Which of these 11 crystals that contain phosphorus has a longitudinal speed of sound of 5.66 km/s, to within 0.10 km/s? We work through them one at a time with MACE-MPA-0 in MACE. Earlier calculations give the mean nearest-neighbour distance for each candidate, as listed below.

```
candidate          mean nearest-neighbour distance (Å)
AlPS4 (I-4)                                       2.11
Eu3Zn6AsP5 (P31m)                                 2.57
B3AsP2 (Cm)                                       1.99
Al8P7N (R3m)                                      2.29
AlInP2 (P-6m2)                                    2.52
Al4As2PN (Cm)                                     2.17
In5AsP4 (I-4m2)                                   2.60
KSrIn3P4 (P-43m)                                  2.79
Al4B4As3P5 (P3m1)                                 2.17
Mn4CoP (P4/mcc)                                   2.26
AlGa2In2P5 (R3m)                                  2.42
```

To pick candidates we lean on earlier results for crystals that contain phosphorus: those with a larger mean nearest-neighbour distance mostly have a lower longitudinal speed of sound.

We begin with AlInP2 and obtain 5.25 km/s. Since we fell short, we look for a smaller mean nearest-neighbour distance. AlGa2In2P5, at 2.42 Å, gives 5.62 km/s. This is within the tolerance, so the search ends with this crystal after two runs.